To find the biaxial strain in the (0001) plane at which H4NF (P6_3mc) has a volume per atom of 10.17 Å³ (within 0.01 Å³), I ran a series of r2SCAN calculations with the unnamed code. Keep in mind that the available settings are limited to -1, -0.5, 0, +0.5 and +1 %.

The first run, at 0 %, gives 10.14 Å³. At this point the result is too low. We know that stretching a crystal usually gives it more volume, so the search moves to +1 %, and that run gives 10.20 Å³.

A linear estimate from the last two results points to roughly +0.50 %. Running at +0.5 %, the nearest setting to that, gives 10.17 Å³. The result is within the tolerance, which ends the search after three runs.